Target: a volume per atom of 30.7 Å³ ± 0.5 Å³, sought among 13 crystals that contain tellurium. Each candidate is a separate PBE+D3(BJ) calculation in VASP.

The mean atomic mass of each candidate is already known and is listed below.

```
candidate           mean atomic mass (u)
GeSb2Te4 (I-4m2)                  118.08
MoTe2 (P1)                        117.05
MoTe2 (P-1)                       117.05
CdTe (zinc blende)                120.00
BiTe (R-3m)                       168.29
CuTe (Pmmn)                        95.57
Ge2Sb2Te5 (P-3m1)                 114.09
HgTe (zinc blende)                164.09
HgTe (P3_121)                     164.09
Be2TeS2 (P-4m2)                    41.95
HgTe (P4/nmm)                     164.09
MoTe2 (CdI2 type)                 117.05
RbTe4 (P4/mmm)                    119.17
```

Among crystals that contain tellurium, a higher mean atomic mass has mostly gone with a larger volume per atom in earlier results. The search used this as a guide.

Starting with MoTe2 (P-1), the calculated volume per atom is 24.1 Å³. The value is below the target, so HgTe (zinc blende) is chosen for its higher mean atomic mass of 164.09 u. Its result is 35.2 Å³. With the result too high, the next choice is CdTe, which has a lower mean atomic mass (120.00 u). The calculation gives 34.7 Å³. To bring the value down, a candidate with a lower mean atomic mass is needed. GeSb2Te4, whose mean atomic mass is 118.08 u, gives 30.8 Å³. The search ends with this crystal, whose result is within the tolerance.